At which biaxial strain in the (10-10) plane does the density of LaSc2GaO6 (R3) reach 5.317 g/cm³, within 0.010 g/cm³? Calculations with PBE in the unnamed plane-wave code are used to find out. The available settings are limited to -3.6, -2.4, -1.2 and 0 %.

At -3.6 %, the first result is 5.538 g/cm³. -2.4 % comes next, because the value is too high and stretching a crystal usually lowers its density. This run gives 5.463 g/cm³.

The last two runs, joined by a straight line, suggest about -0.1 %. At 0 %, the nearest setting on offer, the result is 5.314 g/cm³. That is within tolerance of the target, so the search stops here after three runs.